Candidates for a given ionisation energy among sheets that contain zirconium

The question addressed is which of 11 sheets that contain zirconium has an ionisation energy of 6.59 eV, within 0.04 eV. The ionisation energy is calculated one candidate at a time with PBE+D3(BJ) in VASP 6.6.1. For each candidate, the band gap has been determined in earlier calculations. These values are collected in the table below.

| candidate | form | band gap (eV) |
|---|---|---|
| Zr2Hf2Se3S5 | single layer | 0.618 |
| ZrHfSeS3 | 2 layers | 0.737 |
| ZrSn3Se8 | single layer | 0.233 |
| ZrTiSn2S8 | single layer | 0.851 |
| ZrS2 | turned 180°, S over a deeper S | 1.026 |
| Zr2TiSnN4Cl4 | 2 layers | 1.340 |
| ZrHfSe3S | 2 layers | 0.416 |
| ZrSn2Se6 | single layer | 0.271 |
| ZrHf2S6 | single layer | 1.150 |
| ZrSeS | turned 180°, Se over Zr | 0.552 |
| ZrCl2 | 3 layers | 0.835 |

For sheets that contain zirconium, it is known from earlier results that a larger band gap mostly goes with a higher ionisation energy. Candidates are chosen with this in mind.

A first calculation was made for ZrSn3Se8, giving 5.94 eV. To bring the result up, a candidate with a larger band gap is needed. The next calculation is for ZrSeS, with a band gap of 0.552 eV, and gives 5.76 eV. With ZrSeS, the result moved in the wrong direction, contrary to the rule of thumb. The band gap alone is evidently not decisive, and the search was carried on. Since the result was too low, ZrS2 was chosen next for its larger band gap of 1.026 eV. A value of 6.34 eV was obtained. A linear estimate from the last two results places the target near a band gap of 1.230 eV. The closest remaining candidate is ZrHf2S6, at 1.150 eV, for which 6.35 eV was obtained. The value is too low. The search moves to a larger band gap. For Zr2TiSnN4Cl4, with 1.340 eV, the result is 6.60 eV. The result matches the target, 6.59 eV, and this crystal is accepted. The search is completed after five runs.